We searched 11 crystals of space group Pc for a crystal whose band gap equals 4.14 eV to within 0.10 eV, calculating one candidate at a time with HSE06 in VASP. Structural relaxation had been carried out beforehand with PBEsol, and those structures were used without change. The following table gives the mean atomic mass of each candidate, which was available beforehand.

| candidate | mean atomic mass (u) |
|---|---|
| Al3Ga3Sb2As2P2 | 62 |
| Zn2SiGeN4 | 36 |
| Li2AlGaSe4 | 53 |
| ScTaO4 | 48 |
| ScNbO4 | 34 |
| Ag2HgSiO4 | 64 |
| PdPtI4 | 135 |
| Hg2BiSbAs2 | 147 |
| NaAgI2O6 | 48 |
| TaNbN2 | 75 |
| Li2AlGaTe4 | 78 |

The choice was guided by earlier results for crystals of space group Pc, in which a higher mean atomic mass mostly went with a smaller band gap. The search began with TaNbN2, which gave 1.03 eV. Since the value fell short of the target, the next candidate had a lower mean atomic mass. This was ScNbO4 (34 u), which gave 4.09 eV. This matched the target of 4.14 eV within the tolerance, so this crystal was the one being looked for.